For MgZn2In2O6 (R3m), which share of In replaced by Ga gives a density of 5.733 g/cm³, within 0.020 g/cm³? Each run is an LDA calculation in SIESTA 5.4.2. Only the following settings are available: 0, 25, 50, 75 and 100 %.

The search begins at 50 %, with a result of 5.668 g/cm³.
Too low. A single run cannot tell which way to go. The next run is at 0 %: 5.852 g/cm³.
A straight line through the last two runs reaches the target at about 32 %. The nearest available setting is 25 %. It gives 5.735 g/cm³.
The tolerance is met. The search stops here.